Finding the thickness of a film with (110) faces that gives CdSe (zinc blende) the wanted minimum direct gap

The task is to find the thickness of a film with (110) faces at which the minimum direct gap of CdSe (zinc blende) reaches 1.772 eV, within 0.030 eV. We answer this with r2SCAN calculations in the unnamed code. You can pick from 4.4, 6.6, 8.8 and 11 Å, and no other settings are possible for the runs.

The first run, at 11 Å, gives 1.653 eV. The first run used the setting at one end of the range, and its result was too low. That leaves only the settings on one side, so the next run uses 8.8 Å, which gives 1.787 eV. This value is close enough to the target, and we stop after two runs.